Screening films with (11-20) faces for a target electron affinity

Calculations with PBE0 in the unnamed plane-wave code, done for one candidate at a time, are used to find which of 12 films with (11-20) faces has an electron affinity of 0.716 eV, within 0.070 eV. Structural relaxation preceded the calculations and was done with PBE.

For each candidate, earlier calculations provide the band gap:

```
candidate           crystal structure             film  band gap (eV)
Sc2SeC(11-20)                     R3m            9.5 Å          2.175
In2CS(11-20)                      R3m            9.6 Å          1.480
Ga2InAs2P(11-20)                 P3m1            8.2 Å          2.489
MgTiO3(11-20)                     R-3           10.2 Å          5.268
Ga3InSb4(11-20)                   R3m           11.2 Å          1.613
MgAlInO4(11-20)                   R3m            5.0 Å          3.821
Zn2Cd2Te3Se(11-20)                R3m           11.1 Å          2.721
Al2Ga2SbAs3(11-20)                R3m           10.4 Å          1.842
Cd3Hg2SeS4(11-20)                 R3m            8.5 Å          2.649
KYF4(11-20)                      R-3m            4.0 Å          9.120
Si5Sn(11-20)                     P3m1  4.0 Å, H-capped          3.450
In4P3N(11-20)                     R3m           10.2 Å          1.759
```

In earlier results for films with (11-20) faces, those with a larger band gap were mostly the ones with a smaller electron affinity. This is used to pick the next candidate. For In4P3N(11-20), the first candidate, the result is 4.173 eV. With the value above the target, KYF4(11-20) is tried next for its larger band gap of 9.120 eV. The result is 0.671 eV. Since the result falls within the tolerance of the target, this crystal is the answer and the search ends.